### Maximum zone-centre phonon frequency without LO shift target across crystals of space group P-6

Target: maximum zone-centre phonon frequency without LO shift of 215 cm⁻¹, tolerance 20 cm⁻¹, among 15 crystals of space group P-6. Maximum zone-centre phonon frequency without LO shift is computed per candidate, using PET-OMat-S in UPET 0.3.1. For each candidate, bulk modulus is already known from earlier calculations:

```
candidate,bulk modulus (GPa)
Cr6SiSnB,159.73
Hf6SiSnB,127.06
Ti6SiSnB,131.22
HfMoN2,273.80
VW2N3,302.49
Zr6SiSnB,116.69
TaCrN2,274.59
Hf3Si3N8,153.52
CuPb2S3,34.39
Ta2NbC3,250.98
Mg5Co9As7,125.25
SrHfZn6Ge3,69.58
ZrTa2Nb2WN6,280.12
Ca3Ag3AsP2,63.64
Ca3Ag3Sb2P,53.55
```

Earlier results for crystals of space group P-6 show that a higher bulk modulus mostly comes with a higher maximum zone-centre phonon frequency without LO shift. This guides the choice of candidate.

Starting point Ca3Ag3AsP2, result 241 cm⁻¹. This is too high, so a crystal with a lower bulk modulus comes next: Ca3Ag3Sb2P, whose bulk modulus is 53.55 GPa. It gives 218 cm⁻¹. That matches the target of 215 cm⁻¹, so this crystal is the answer. Search closed after two runs.